The question was at which share of Te replaced by S the lattice parameter a of Cd3HgTe4 (Cm) reaches 16.03 Å, to within 0.08 Å. I've tried to answer it with Stillinger-Weber calculations in LAMMPS 22 Jul 2025. The calculations can only be run at 0, 25, 50, 75 and 100 %.

At 75 %, the starting point, the result was 15.78 Å. Too low, then, though from one point there's no telling which way to go. I therefore did a second run at 50 %, which came out at 16.00 Å. That falls within the tolerance, so no further runs were needed.